Let us find the pressure at which WMoO6 (P4/mmm) reaches a maximum zone-centre phonon frequency without LO shift of 992.9 cm⁻¹, to within 5.0 cm⁻¹. We try settings one at a time, calculating each with UPET at the PET-OMat-S level. Only the settings 0, 3, 6 and 9 GPa are open to us, so we work with these.

We start at 0 GPa. The result is 939.8 cm⁻¹. We began at one end of the range and got a value below the target. The search can only continue in one direction now. Trying 3 GPa gives 964.5 cm⁻¹. Drawing a straight line through the last two points, we expect the target near 6.4 GPa. We run the closest setting, 6 GPa, and get 993.1 cm⁻¹. We are within the tolerance now, and the search stops.